Out of 9 crystals that contain oxygen we seek one whose extinction coefficient at 193 nm is 0.9 to within 0.1, computing the extinction coefficient at 193 nm for one candidate at a time with SCAN in VASP 6.6.1. Lattice and atomic positions were taken from an earlier relaxation carried out with r2SCAN.

The table below summarises the band gap for each candidate, taken from earlier calculations.

| candidate | band gap (eV) |
|---|---|
| ReW3O12 (I4mm) | 0.00 |
| W3MoO12 (I4mm) | 0.59 |
| CrW3O12 (I4mm) | 0.00 |
| GaCd2AgO4 (Ama2) | 0.00 |
| Sr2SiGeO6 (P4/mmm) | 1.76 |
| SrSiO3 (cubic perovskite) | 3.59 |
| GaCd2AgO4 (I-42m) | 0.00 |
| Sr2SiGeO6 (Pmma) | 1.58 |
| SrGeO3 (cubic perovskite) | 0.72 |

For crystals that contain oxygen, earlier results suggest that the band gap and the extinction coefficient at 193 nm mostly move in opposite directions. Candidates with a larger band gap are therefore expected to have a lower extinction coefficient at 193 nm.

1. The first candidate is SrSiO3, with an extinction coefficient at 193 nm of 0.1.
2. The value is too low, so the search turns to a smaller band gap: Sr2SiGeO6 (P4/mmm), at 1.76 eV, gives 0.1.
3. Because the last result falls short of the target, ReW3O12 is taken next for its smaller band gap of 0.00 eV. Its result is 1.0.

This value satisfies the tolerance, and the search among the crystals stops with this one.